Search among crystals that contain chromium by maximum zone-centre phonon frequency without LO shift

Calculations with PET-OMat-S in UPET are made, candidate by candidate, to find which of 14 crystals that contain chromium reaches a maximum zone-centre phonon frequency without LO shift of 589.43 cm⁻¹ within 20.00 cm⁻¹. Values of mean nearest-neighbour distance from earlier calculations are available for all candidates. They are given below.

\begin{tabular}{lr}
\hline
candidate & mean nearest-neighbour distance (Å) \\
\hline
VCr3C4 (Pmmm) & 2.038 \\
CrAuSe2 (P-3m1) & 2.666 \\
TiCrWN3 (P-3m1) & 2.092 \\
ZnCr2S4 (spinel) & 2.372 \\
CrCoO3 (R32) & 1.945 \\
MnCrBi2 (P-3m1) & 2.868 \\
HfCrW2N2 (P4mm) & 2.138 \\
Ti4Cr2CN (P-3m1) & 2.258 \\
Hf2Ti2CrC5 (R-3m) & 2.190 \\
Ta3CrMo2N6 (C2/m) & 2.157 \\
TaV2CrC4 (C2/m) & 2.064 \\
CrFeGe (P6\_3/mmc) & 2.473 \\
CrMoSe6 (Fm-3m) & 2.409 \\
CrMo3CN3 (Pm) & 2.124 \\
\hline
\end{tabular}

A trend is known from earlier results for crystals that contain chromium: a larger mean nearest-neighbour distance mostly goes with a lower maximum zone-centre phonon frequency without LO shift. It is applied here to guide the choice. The search starts with CrFeGe, which gives 282.46 cm⁻¹. With the result too low, TiCrWN3 is calculated next, as its mean nearest-neighbour distance of 2.092 Å is smaller. The value obtained is 574.65 cm⁻¹. This crystal is therefore the one sought, and the search ends after two runs.